Screening of crystals of four elements by Young's modulus

Among 12 crystals of four elements, one with a Young's modulus of 192.69 GPa, within 7.00 GPa, was sought. Each candidate was calculated in turn with MACE-MPA-0 in MACE. The candidates, with their volume per atom from earlier calculations, were as follows.

| candidate | volume per atom (Å³) |
|---|---|
| TiAlNiRu (P4mm) | 13.525 |
| Al5InAs2P4 (Cm) | 22.388 |
| Ba3Zr2TiO9 (P-3m1) | 14.616 |
| Ca4Zr3HfS12 (Pm) | 22.045 |
| ZrTaNb4N6 (P3m1) | 11.127 |
| Al2Ni2Cu3Ag3 (Pm) | 14.261 |
| ZrNb3C2N2 (Pm) | 11.691 |
| Mg4SiSnO8 (C2/m) | 10.996 |
| Mn3Cu2AuSn2 (Pm) | 15.885 |
| CoIr5Si2Ge (Pm) | 13.729 |
| Ba2ZrRuO6 (C2/m) | 14.674 |
| HfSiSn2O8 (C2) | 21.969 |

For crystals of four elements, a larger volume per atom had mostly gone with a lower Young's modulus in earlier results, and this was used to decide which candidate to try.

For ZrNb3C2N2, the first candidate, the Young's modulus came out as 238.23 GPa.

The value was above the target. A larger volume per atom was needed, and TiAlNiRu, at 13.525 Å³, gave 217.42 GPa.

A straight line through the last two results put the target at a volume per atom of about 15.704 Å³. Of the candidates left, Mn3Cu2AuSn2 came nearest, at 15.885 Å³, and gave 85.45 GPa.

From the last two results, a linear estimate placed the target near a volume per atom of 13.967 Å³. The candidate closest to this, CoIr5Si2Ge with 13.729 Å³, gave 195.58 GPa.

Its result matched 192.69 GPa within the tolerance, which made it the crystal looked for.